**Setting the volume per atom of AgBiO3 (R-3) by means of the biaxial strain in the (0001) plane**

At what biaxial strain in the (0001) plane does the volume per atom of AgBiO3 (R-3) come to 14.280 Å³, within 0.008 Å³? Calculations with PET-OMAD-S in UPET 0.3.1 provide the answer. I could run the calculations only at the following settings: -2.4, -1.6, -0.8 and 0 %.

The starting point was 0 %, where the value came out as 14.450 Å³. The last result was too high, and because stretching a crystal usually gives it more volume, the following run used -0.8 %. It returned 14.404 Å³.

According to a linear estimate, the target lies at about -2.96 %. The run at -2.4 %, as close to this as the settings allow, gave 14.283 Å³. The result meets the target of 14.280 Å³ within the tolerance, which ended the search after three runs.